The task is to find, among 10 crystals that contain antimony, a crystal with a maximum zone-centre phonon frequency without LO shift of 545.66 cm⁻¹, within 20.00 cm⁻¹. Each candidate is calculated in turn with SevenNet-0 in SevenNet. Earlier work has given us the mean nearest-neighbour distance for all candidates, shown in the following table.

```
candidate	structure	mean nearest-neighbour distance (Å)
Al4SbAs2P	R3m	2.46
CuAgSi4Sb6	Cm	2.61
In3TlSb4	P3m1	2.87
GaSbO4	P3_121	1.86
ZrHf2Ta3Sb2	Pm	2.77
B6Sb2AsP3	Pm	2.04
In3SbO6	R3	2.18
In7Au4Sb	R3m	2.89
AlGa2Sb2As	I-4m2	2.78
AlGa2SbAs2	P3m1	2.51
```

Earlier results give us a hint for crystals that contain antimony. Those whose mean nearest-neighbour distance is larger mostly have a maximum zone-centre phonon frequency without LO shift that is lower, so we pick candidates with that in mind.

The search begins with B6Sb2AsP3, which gives 673.50 cm⁻¹. Since the result is above the target, we pick a crystal with a larger mean nearest-neighbour distance, namely In3SbO6 (2.18 Å). It gives 547.04 cm⁻¹. This is close enough, so the search ends with this crystal after two runs.